The target is a bulk modulus of 56.9 GPa, with a tolerance of 2.0 GPa. The candidates are 13 crystals of space group C2 that contain selenium. The bulk modulus comes from PET-OMat-S calculations in UPET 0.3.1, one crystal at a time. Earlier calculations provide these values of the mean nearest-neighbour distance:

| candidate | mean nearest-neighbour distance (Å) |
|---|---|
| In2Cu2Se3S | 2.4157 |
| V2MnCuSe7 | 2.3853 |
| Ga2Cu2Se3S | 2.3582 |
| Ga2Cu2SeS3 | 2.3252 |
| Mg3HgGe2Se8 | 2.4742 |
| BeCu2GeTe2Se2 | 2.3878 |
| In2Cu2SeS3 | 2.3865 |
| K2Hg3Ge2Se8 | 2.5578 |
| ZnCuAgSnSe4 | 2.4985 |
| Li2In2SeS3 | 2.4800 |
| Ag2HgSnSe2S2 | 2.5472 |
| Al2Cu2Se3S | 2.3407 |
| Mg4Hg2Te4SeS | 2.6906 |

Within crystals of space group C2 that contain selenium, the bulk modulus is mostly lower where the mean nearest-neighbour distance is larger. Earlier results show this trend. It guides which candidate comes next.

First candidate: Ga2Cu2Se3S, with a bulk modulus of 63.3 GPa. This is too high. A crystal with a larger mean nearest-neighbour distance is next: BeCu2GeTe2Se2, with 2.3878 Å. It gives 55.9 GPa. That is close enough to 56.9 GPa. This crystal is the one looked for.